## A screen of films that contain zinc for a chosen electron affinity

Using PBE in GPAW 26.7.0, we calculate the electron affinity of 9 films that contain zinc one by one until a value of 3.52 eV, within 0.06 eV, is found. The crystal structures had been relaxed with PBEsol before these calculations. For each candidate, the band gap from earlier calculations is given in the table below.

| candidate | crystal structure | film | band gap (eV) |
|---|---|---|---|
| Mg2ZnO3(10-10) | P-3m1 | 5.2 Å | 1.30 |
| MgZn3O4(11-20) | P3m1 | 6.5 Å | 1.81 |
| Zn5Cd3Hg2O10(11-20) | – | 8 Å, Hg at the surface | 1.09 |
| Zn2TeS(11-20) | P3m1 | 6.1 Å | 2.23 |
| ZnCdHgTe3(100) | Imm2 | 9.0 Å | 1.17 |
| Na2Zn2S3(010) | P2_1/c | 10.6 Å | 2.39 |
| ZnSnTeSe(11-20) | R3m | 10.2 Å | 1.05 |
| CdZnS2(11-20) | R3m | 7.9 Å | 2.09 |
| ZnSnP2(110) | I-42d | 6.0 Å | 0.15 |

Earlier results for films that contain zinc show that those with a larger band gap mostly have a smaller electron affinity. This tendency guides the choice among the candidates.

A first calculation for MgZn3O4(11-20) yields 4.13 eV.

The result lies above the target. Moving to a larger band gap, we calculate Na2Zn2S3(010) (band gap 2.39 eV) and find 2.58 eV.

The last two results define a straight line that reaches the target at a band gap of about 2.04 eV. The nearest candidate still available is CdZnS2(11-20), with 2.09 eV, and its result is 3.98 eV.

From the last two results, a linear estimate suggests a band gap of about 2.19 eV. We therefore calculate Zn2TeS(11-20), whose band gap of 2.23 eV is the closest left, and obtain 3.37 eV.

The search ends here without a match for the target of 3.52 eV. The results obtained so far, read alongside the guiding rule, indicate that the wanted crystal should have a band gap between 2.09 eV and 2.23 eV. No candidate that remains untried has a band gap in this interval. Of the crystals computed, Zn2TeS(11-20) came closest, with a value of 3.37 eV.